## WSeS (P-6m2): band gap against pressure

For WSeS (P-6m2), the band gap is to be brought to 0.395 eV within 0.010 eV by choosing the pressure. Runs use PBE+D3(BJ) in the unnamed code. The available settings are 0, 1.5, 3 and 4.5 GPa, and no others.

The search begins at 1.5 GPa, which gives 0.472 eV.

The value is above the target. With only one run the direction is unclear, so 4.5 GPa is tried next, giving 0.329 eV.

A straight line through the two latest points meets the target at roughly 3.1 GPa. Next is 3 GPa, the nearest available, giving 0.394 eV.

The result is within the tolerance. The search is complete after three runs.